For Cs2CuBiCl6 (Fm-3m), the pressure is varied until the maximum zone-centre phonon frequency without LO shift comes within 5.00 cm⁻¹ of 358.80 cm⁻¹, with each setting calculated in the unnamed code at the PBEsol level. Runs are restricted to the settings 0, 2, 4 and 8 GPa.

At 0 GPa, a value of 268.16 cm⁻¹ is obtained in the first run. The first run was made at the extreme setting of the range, and the value obtained there was too low. Only settings on one side remain, so 4 GPa is run next. It gives 319.48 cm⁻¹. The last two runs are joined by a straight line, which meets the target at roughly 7.1 GPa. A run at 8 GPa, the nearest available setting, yields 359.08 cm⁻¹. The search therefore ends, the target of 358.80 cm⁻¹ having been reached within the tolerance after three runs.